Finding the pressure that gives Si3Ge7 (R3m) a chosen minimum direct gap

Our task is to find the pressure at which Si3Ge7 (R3m) has a minimum direct gap of 0.395 eV, within 0.006 eV. Calculations with PBE, run in VASP, will answer it. We can carry out runs at 0, 0.5, 1 and 2 GPa and at no other settings.

We begin at 2 GPa and obtain 0.506 eV. Starting at an end of the range gave a value that was too high. That leaves a single direction to search in, and the next choice is 1 GPa. It yields 0.455 eV.

A straight line through the last two runs reaches the target at about −0.18 GPa. The nearest setting available is 0 GPa, which gives 0.393 eV. This result lies within the tolerance, which completes the search.